In this exercise, the biaxial strain in the plane normal to [001] is varied until the pressure of TaN (rock salt) lies within 0.8 GPa of 5.5 GPa. The pressure is calculated with PBE in the unnamed plane-wave code. Runs can only be set up at the following settings: -1.08, -0.76, -0.66, +0.78, +0.83, +1.2, +1.49 and +1.99 %.

A first calculation at -0.76 % yields 4.2 GPa. So far the result is too low, and it is known that stretching a crystal lowers the pressure in it. The search therefore continues with -1.08 % and obtains 6.1 GPa. The target of 5.5 GPa is now met within the tolerance, and the search is complete.